Here is how I searched 10 crystals of space group P-3m1 that contain sulfur for a mean nearest-neighbour distance of 2.982 Å, within 0.020 Å. The runs used PBE in GPAW 26.7.0, one candidate at a time. For guidance I used the mean atomic mass, which is known for all of them:

```
candidate  mean atomic mass (u)
BaNa2S2                    49.5
Sn3Se2S                    91.0
Ge3SeS2                    60.2
BaLi2S2                    43.1
Sn6SeS5                    79.3
Ge3Se2S                    68.0
Ge3TeS2                    68.3
Cs2BaZrS4                  77.8
Nb2InAsS4                  63.0
ScNb2AsS4                  54.2
```

For crystals of space group P-3m1 that contain sulfur, earlier results show a clear trend. A higher mean atomic mass usually means a larger mean nearest-neighbour distance. So I picked candidates with that in mind. Ge3TeS2 came first, with a result of 2.778 Å. That is too low, so I picked a crystal with a higher mean atomic mass: Sn3Se2S, at 91.0 u. It gave 2.977 Å. This one fits, so I stopped here.